# Strain along [0001] under uniaxial stress required for a given transverse strain of CdTe (wurtzite)

Question: at which strain along [0001] under uniaxial stress does the transverse strain of CdTe (wurtzite) reach 0.274 %, within 0.030 %? Calculations with HSE06 in the unnamed plane-wave code are used to answer it. Runs are possible only at the following settings: -1, -0.5, +0.5 and +1 %.

The first run, at +0.5 %, gives −0.141 %. −1 % is chosen next because the value so far is too low and a crystal that is stretched in one direction usually shrinks across it. It gives 0.281 %. The result matches 0.274 % within the tolerance. The search ends here.